This section determines, by MACE-MPA-0 calculations in MACE, the strain along [100] under uniaxial stress for which the uniaxial stress of Pb2TeS (P4/mmm) is 0.645 GPa, within 0.070 GPa. No settings other than -1.5, -0.75, +0.75 and +1.5 % are accessible to calculation.

The search begins at +0.75 %, where the result is 0.341 GPa.

At this stage the result was too low. It is known that more stretching needs more tensile stress. Accordingly, the search moved to +1.5 %, where the calculated value was 0.678 GPa. As this is within the tolerance of the target value, no further runs were made. The search required two runs.